### Finding a crystal with a specified effective electron mass among crystals of space group P3m1

We ask which of 10 crystals of space group P3m1 has an effective electron mass of 0.39 mₑ, within 0.02 mₑ. We compute the effective electron mass for one candidate at a time with AM05 in SIESTA 5.4.2.

Earlier calculations give the band gap of each candidate, as listed below.

| candidate | band gap (eV) |
|---|---|
| AlGa2AsP2 | 1.48 |
| Zn2HgS3 | 0.84 |
| AlBN2 | 4.06 |
| MgBeO2 | 4.36 |
| ZnHgPbSe3 | 0.82 |
| InBN2 | 0.79 |
| GaBN2 | 3.40 |
| ZnCdPbSe3 | 1.18 |
| ZnSiN2 | 0.83 |
| MgCd3Te2Se2 | 0.61 |

The choice of candidates follows a trend in earlier results for crystals of space group P3m1. There, a larger band gap mostly comes with a larger effective electron mass.

1. The first candidate is AlBN2. Its effective electron mass comes out as 0.49 mₑ.
2. The value lies above the target, so we move to a smaller band gap. GaBN2 has 3.40 eV and gives 0.40 mₑ.

With this result inside the tolerance, the search identifies this crystal and stops.